We look for a crystal among 9 crystals of space group I4/mmm that contain palladium with a lattice parameter a of 3.29 Å. A deviation of up to 0.05 Å is accepted. Each candidate is calculated separately with CP2K at the optB88-vdW level. The table below gives the known mean atomic mass of each candidate.

| candidate | mean atomic mass (u) |
|---|---|
| SrPd2As2 | 90.06 |
| Hf2Pd | 154.47 |
| TaPd3 | 125.05 |
| Zr2Pd | 96.29 |
| Pd3Sn | 109.49 |
| PdPt2 | 165.53 |
| LaPd2Ge2 | 99.40 |
| SrPd2P2 | 72.48 |
| CaPd2P2 | 62.97 |

We pick candidates using earlier results for crystals of space group I4/mmm that contain palladium. In that group, a higher mean atomic mass mostly means a smaller lattice parameter a.

First up is LaPd2Ge2, with a lattice parameter a of 4.46 Å.

Too high. We move to a higher mean atomic mass and try PdPt2 (165.53 u). The result is 2.81 Å.

The last two results suggest, by a straight line, a mean atomic mass of about 146.29 u. Among those left, Hf2Pd is nearest with 154.47 u. It yields 3.28 Å.

This crystal matches the target within the tolerance. The search is done.